**A search over the strain along [001] under uniaxial stress for a target volume per atom in Hf2TiVO8 (Cm)**

Here I looked for the strain along [001] under uniaxial stress that gives Hf2TiVO8 (Cm) a volume per atom of 13.057 Å³, allowing a deviation of 0.005 Å³. All runs used PBEsol in GPAW. Since the calculations can only be done at -2.25, -1.5, -0.75 and 0 %, the question really comes down to which of these settings gets closest.

A first run at -0.75 % gives 13.093 Å³. The current result is too high, and stretching a crystal usually gives it more volume. Putting those two together, the next setting to try was -2.25 %. It gave 13.021 Å³.

From the last two runs, a linear estimate gives about -1.50 %. Taking the nearest available setting, -1.5 %, the result is 13.057 Å³. This result is within the tolerance, which ends the search.